At which biaxial strain in the (010) plane does the minimum direct gap of Al2InP3 (Pmm2) reach 1.66 eV, within 0.03 eV? Calculations with HSE06@PBE in GPAW 26.7.0 can answer this. A separate method, PBE, was used earlier to relax the crystal structures. Runs were possible at a fixed set of settings only. These were -3.6, -2.4, -1.2 and 0 %.

We start at 0 %. The result is 2.27 eV. The first run sat at one end of the range of settings, and its value was too high. That leaves only settings on one side. The next run uses −2.4 %. It gives 1.92 eV. Draw a straight line through the last two points. It reaches the target near −4.2 %. At −3.6 %, the nearest option, the result is 1.66 eV. That meets the target of 1.66 eV, so the search is over.

The table below lists every run described above, in the order they were made.

```
strain (%)	minimum direct gap (eV)
0	2.27
-2.4	1.92
-3.6	1.66
```